The question here is which of 13 point defects in crystals that contain tungsten has a defect formation energy of 1.70 eV, to within 0.10 eV. I calculated the defect formation energy of the candidates one after another with PBE+D3(BJ), using VASP.

Table 1 lists the outward shift of the neighbours of each candidate, taken from earlier calculations.

```
candidate     crystal structure                                             defect  mean outward shift of neighbours (Å)
TaWSe3S                    P3m1                  S-on-W antisite, cell of 24 atoms                                 0.095
WMoTe2S2                   P3m1         Mo vacancy (next to 6 S), cell of 35 atoms                                 0.185
WMo3Te2Se3S3                 Pm   S-on-Se antisite (site 3 of 3), cell of 24 atoms                                −0.025
W2SeS3                    P-6m2          W vacancy (site 2 of 3), cell of 35 atoms                                −0.033
W3MoTe4S4                  P3m1          W vacancy (site 2 of 3), cell of 35 atoms                                 0.005
W5Se4S6                      Cm          S vacancy (site 5 of 6), cell of 29 atoms                                −0.036
TaWMo2Se8                  Pmm2         Mo vacancy (site 1 of 2), cell of 23 atoms                                 0.021
WMoTeS3                    P3m1                       Te vacancy, cell of 23 atoms                                −0.066
NbW2MoS8                   Pmm2          S vacancy (site 4 of 4), cell of 23 atoms                                −0.032
TaW2MoSe8                  Pmm2   Se-on-W antisite (site 1 of 2), cell of 24 atoms                                 0.119
W3MoSe6S2                  P3m1    S-on-W antisite (site 2 of 3), cell of 36 atoms                                 0.063
NbWSeS3                    P3m1                  S-on-W antisite, cell of 24 atoms                                 0.070
NbW3Se8                    Pmm2  Nb-on-Se antisite (site 2 of 4), cell of 24 atoms                                 0.013
```

Within point defects in crystals that contain tungsten, earlier calculations show that the defect formation energy mostly rises together with the outward shift of the neighbours, such that a larger outward shift of the neighbours means a higher defect formation energy. The search followed this trend. The first candidate was the Mo vacancy in TaWMo2Se8, for which I obtained a defect formation energy of 4.04 eV. The value exceeds the target. I therefore chose a candidate with a smaller outward shift of the neighbours, namely the S vacancy in W5Se4S6 (−0.036 Å), and obtained 3.50 eV. The result lies above the target, which calls for a smaller outward shift of the neighbours. I took the Te vacancy in WMoTeS3, at −0.066 Å, and its calculation gave 1.69 eV. This agrees with 1.70 eV within the tolerance, so no further candidates needed to be examined.